The task is to find which of 11 crystals that contain gallium has a bulk modulus of 39 GPa, within 5 GPa. The bulk modulus is computed with PBE in the unnamed plane-wave code, one candidate at a time.

From earlier calculations, the formation energy of each candidate is already known:

```
candidate          formation energy (eV/atom)
AlGa5N6 (Cm)                           -0.596
Ca4LiGaAs4 (Cm)                        -1.004
ScGaIn2O6 (P-6m2)                      -2.078
AlGa2As3 (Imm2)                        -0.396
Sc3Ga5N8 (P3m1)                        -0.833
GaCuO2 (P6_3/mmc)                      -1.302
Al2GaAsP2 (Imm2)                       -0.524
ScZnGaO4 (Imma)                        -2.296
Al7GaAu4 (P-43m)                       -0.411
GaIn2Sb3 (Imm2)                        -0.128
Ga4SbAs2P (Cm)                         -0.287
```

Earlier results for crystals that contain gallium show that those with a higher formation energy mostly have a lower bulk modulus. We use this to guide the choice of the next candidate.

First up is ScZnGaO4, with a calculated bulk modulus of 154 GPa. Since the value is too high, the next choice is AlGa5N6, whose formation energy of -0.596 eV/atom is higher. It yields 176 GPa. The rule of thumb failed for AlGa5N6, whose result moved away from the target. Formation energy is only part of the picture, and the search goes on. To bring the value down toward the target, we try a higher formation energy. GaIn2Sb3, at -0.128 eV/atom, gives 39 GPa. That result is within the tolerance, so this crystal is the one sought.